The transverse strain of AlCoCu4Ag2 (Pmm2) should come to −0.301 %, within 0.050 %. The question is which strain along [010] under uniaxial stress achieves this, and PBEsol calculations in VASP settle it. The calculations could be run only at -1.5, -0.75, +0.75 and +1.5 %.

A first run at +1.5 % returns −0.549 %. So far the value is too low. Physics tells us that a crystal that is stretched in one direction usually shrinks across it. That points the search toward −0.75 %. The run there gives 0.262 %. A straight line through the last two runs reaches the target at about +0.81 %. The nearest available setting is +0.75 %, which gives −0.271 %. The value falls within the tolerance. With three runs, the search is complete.